Locating a crystal with a specified minimum direct gap among crystals that contain zinc

This search aimed to find, among 13 crystals that contain zinc, one whose minimum direct gap came within 0.10 eV of 2.35 eV. Each candidate was calculated in turn with HSE06 using the unnamed plane-wave code. The structures used here had previously been relaxed with r2SCAN.

The search made use of the mean atomic mass, known for every candidate, as listed in the following table.

| candidate | mean atomic mass (u) |
|---|---|
| Zn2TeSe (I-42d) | 84.33 |
| ZnCu2GeS4 (I-4) | 49.17 |
| ZnCd5S6 (P3m1) | 68.32 |
| ZnIn2F4 (I4/mmm) | 53.00 |
| ZnCdO2 (Pmn2_1) | 52.45 |
| ZnCd5Te6 (P3m1) | 116.09 |
| ZnGeN2 (Pna2_1) | 41.51 |
| ZnCdO2 (P-4m2) | 52.45 |
| MgZnO2 (Pmc2_1) | 30.42 |
| CdZnS2 (R3m) | 60.48 |
| ZnSiO3 (Imm2) | 28.29 |
| ZnAu2SiS4 (I-42m) | 76.96 |
| ZnGa2SiN4 (I-42m) | 36.12 |

Among crystals that contain zinc, earlier results had shown that a higher mean atomic mass was mostly accompanied by a smaller minimum direct gap. I used this to choose the next candidate.

Starting with ZnCd5S6, the minimum direct gap was found to be 2.19 eV. Since the result was too low, the next candidate was chosen with a lower mean atomic mass. This was CdZnS2 (60.48 u), which gave 2.39 eV. With this result the crystal being looked for had been found, after two runs.